I want to know at which biaxial strain in the (0001) plane the band gap of HfS2 (CdI2 type) reaches 0.459 eV, within 0.010 eV. I answer this with LDA calculations in SIESTA. The available runs cover -2, -1, 0, +1 and +2 % and nothing in between.

Starting at 0 %, I obtain 0.521 eV.
Since the result is too high and one point gives no direction, I add a run at +1 %. It gives 0.584 eV.
By a linear estimate from the last two runs, the target lies near -1.0 %. I run the closest available setting, -1 %, and get 0.458 eV.
That is within the tolerance, so I ended the search here after three runs.